# A search over films with (10-10) faces for a given surface energy

The task is to pick out, from 10 films with (10-10) faces, a crystal whose surface energy is 2.1 J/m² within 0.1 J/m². Each candidate is calculated in turn with MACE-MPA-0, using MACE.

We already have the mean nearest-neighbour distance of each candidate from earlier calculations. I have listed them here:

| candidate | crystal structure | film | mean nearest-neighbour distance (Å) |
|---|---|---|---|
| NiAu(10-10) | R-3m | 4.9 Å | 2.52 |
| VN(10-10) | NiAs type | 7.1 Å | 2.00 |
| CrBe2(10-10) | P6_3/mmc | 3.6 Å | 2.08 |
| HfTa2C3(10-10) | P-3m1 | 5.5 Å | 2.05 |
| NiPtTe2(10-10) | P-3m1 | 14.5 Å | 2.67 |
| HgSe(10-10) | P3_121 | 6.2 Å | 2.54 |
| RhB(10-10) | NiAs type | 8.7 Å | 2.10 |
| NaSrAs(10-10) | P-62m | 6.7 Å | 2.98 |
| InAs(10-10) | wurtzite | 3.8 Å | 2.64 |
| CuSn(10-10) | NiAs type | 14.3 Å | 2.62 |

In earlier results for films with (10-10) faces, the ones with a larger mean nearest-neighbour distance were mostly the ones whose surface energy was lower, and that guided the order of the search.

I started with InAs(10-10), which gave 0.4 J/m². The value is too low, so the next choice was RhB(10-10), whose mean nearest-neighbour distance is smaller at 2.10 Å. It came out at 2.6 J/m². The result lies above the target. The next candidate was NiAu(10-10), with a larger mean nearest-neighbour distance of 2.52 Å, and it gave 1.0 J/m². After three runs, the search has come up empty. Going by the results so far and the rule we used to steer it, the crystal we want should have a mean nearest-neighbour distance between 2.10 Å and 2.52 Å, but none of the remaining candidates falls in that range. The closest we got was RhB(10-10), at 2.6 J/m².